The aim is to find, among 12 point defects in crystals that contain germanium, one with a maximum gap near the Fermi level of 0.280 eV within 0.030 eV. Candidates are calculated one at a time with rev-vdW-DF2 in VASP 6.6.1.

The distance to the site's neighbours of every candidate is known from previous calculations and is tabulated as follows.

```
candidate	crystal structure	defect	mean distance to neighbours (Å)
ScGeBiTe4	R3m	Sb-doped, cell of 28 atoms	3.09
Ge3SnTeSe3	Pm	16.7% P	2.46
GeSnO2	P4/nmm	F-doped, cell of 32 atoms	2.34
GeS	Pnma	6.25% Li	2.42
ScGe2SbSe5	P3m1	5% Cl	2.67
GeBi2Se4	R3m	Sb-doped, cell of 28 atoms	2.75
GeSnS2	Pmn2_1	12.5% Bi	2.72
GeSiC2	P-6m2	Al-doped, cell of 36 atoms	1.90
Ge4TeSeS2	Pm	6.25% Ga	2.75
GeSb2Te3S	R3m	I-doped, cell of 28 atoms	3.16
GeBiSbSe4	R3m	Pb-doped, cell of 28 atoms	3.01
Ge8Se7S	Pm	7.14% Br	2.92
```

The choice is guided by earlier results for point defects in crystals that contain germanium: in these, a larger distance to the site's neighbours mostly accompanies a smaller maximum gap near the Fermi level.

1. First, Al-doped GeSiC2 is calculated, giving 1.061 eV.
2. This is too high, so a crystal with a larger distance to the site's neighbours is taken next: Ge8Se7S with 7.14% Br, whose distance to the site's neighbours is 2.92 Å. It gives 0.583 eV.
3. As the value is above the target, I-doped GeSb2Te3S is tried next, having a larger distance to the site's neighbours (3.16 Å). It yields 0.285 eV.

This crystal is the one sought, and the search ends here.